# Picking out a crystal of wanted density from crystals of space group P-3m1 that contain oxygen

Which of 13 crystals of space group P-3m1 that contain oxygen has a density of 4.16 g/cm³, within 0.20 g/cm³? We calculate the density one candidate at a time with SevenNet-0 in SevenNet 0.13.0.

Below, every candidate appears with its known mean atomic mass.

| candidate | mean atomic mass (u) |
|---|---|
| Lu2Ge2O5 | 63.91 |
| Rb2Al2Bi2O7 | 58.07 |
| LaLuO3 | 72.38 |
| Sr3Hf2TaO9 | 62.99 |
| Nd2SO2 | 70.51 |
| Mg5ZnO6 | 23.57 |
| YTiAl2O6 | 28.67 |
| Mg4ZnCdO6 | 30.92 |
| BaSr2Hf3O9 | 66.14 |
| Ba3SrBi2O9 | 70.77 |
| Gd2O3 | 72.50 |
| Na2CoNiO4 | 28.45 |
| La2O3 | 65.16 |

The choice is guided by earlier results for crystals of space group P-3m1 that contain oxygen: where the mean atomic mass is higher, the density is mostly higher as well.

Starting from Ba3SrBi2O9, the calculated density is 6.71 g/cm³. Too high. Moving to a lower mean atomic mass, we try Mg4ZnCdO6 (30.92 u) and get 4.94 g/cm³. With the result too high, we turn to Mg5ZnO6, which has a lower mean atomic mass (23.57 u). Result: 4.02 g/cm³. With this result, the crystal that was looked for is found after three runs.